The task is to pick from 15 crystals that contain aluminium the one whose volume per atom is 12.54 Å³, to within 0.60 Å³. Each candidate in turn is calculated with PBEsol, using GPAW. The candidates and their known mean atomic mass are as follows.

| candidate | mean atomic mass (u) |
|---|---|
| NbAl6W (C2/m) | 54.83 |
| Al5Sb3AsP (Cm) | 60.61 |
| AlAuO2 (P6_3/mmc) | 63.99 |
| TiNb2AlC2 (P6_3/mmc) | 47.45 |
| Al2PN (P3m1) | 24.74 |
| Sc3Al2InN6 (Cm) | 32.31 |
| AlCoNiCu (I-4m2) | 52.04 |
| TiAl2Rh (P4/mmm) | 51.19 |
| AlCuTe2 (Pmn2_1) | 86.43 |
| HfAl2SnO6 (R3) | 44.72 |
| TaAl (P-3m1) | 103.97 |
| AlAg2BSe4 (I-4) | 71.18 |
| Al5Pt (P4/mmm) | 55.00 |
| Al3Cu2Ru5 (P2/m) | 71.34 |
| ZrHfAl6 (I4mm) | 53.95 |

Earlier results for crystals that contain aluminium link the two properties: a higher mean atomic mass usually means a larger volume per atom. We use this to choose.

We start with Al5Pt, which gives 15.65 Å³. We need to come down, so we choose HfAl2SnO6, whose mean atomic mass is lower, at 44.72 u. This gives 10.67 Å³. A straight line through the last two results puts the target at a mean atomic mass of about 48.58 u. The closest remaining candidate is TiNb2AlC2, at 47.45 u. It gives 12.82 Å³. That matches the target of 12.54 Å³. The search ends here.